From 8 crystals of four elements, find one with an effective hole mass of 0.94 mₑ, to within 0.02 mₑ. Candidates are calculated singly with PBE in VASP.

The band gap of each candidate is known from earlier calculations:

```
candidate            band gap (eV)
Pb12TeSeS10 (C2/m)           0.412
Cs2Cd2I3Cl3 (P-4m2)          0.307
Cs2Mg2BiSb (P4mm)            0.729
Y4Br3ClO4 (I4mm)             4.681
ZrSiGe4N8 (C2/m)             0.747
CaBe6CdS8 (P-42m)            3.015
YSc2Al2N5 (Immm)             0.579
Zn2Pb2Se3S (Pm)              0.350
```

Earlier results for crystals of four elements show that those with a larger band gap mostly have a larger effective hole mass. This guides the choice of the next candidate.

1. Candidate one, Pb12TeSeS10, has an effective hole mass of 0.14 mₑ.
2. The result lies below the target, so Y4Br3ClO4, whose band gap is larger at 4.681 eV, is tried. It gives 1.03 mₑ.
3. To bring the value down, CaBe6CdS8 is taken next, since its band gap is smaller (3.015 eV). The result is 0.94 mₑ.

Here the crystal meets the target of 0.94 mₑ, and no further candidates need checking.